### Biaxial strain in the (001) plane as a means of setting the volume per atom of Ti2NiPd3Ge3 (Amm2)

For Ti2NiPd3Ge3 (Amm2), we seek the biaxial strain in the (001) plane that brings the volume per atom to 15.236 Å³, allowing a deviation of 0.030 Å³. The values come from SevenNet 0.13.0 calculations with SevenNet-l3i5. Calculations are available at -1.5, 0, +1.5 and +3 % and at no other settings.

The first run, at +1.5 %, gives 15.640 Å³.

It is known that stretching a crystal usually gives it more volume. Given a value that is too high, the search turns to -1.5 %, where the result is 15.253 Å³. Here the result agrees with the target of 15.236 Å³ to within the tolerance, and the search closes after two runs.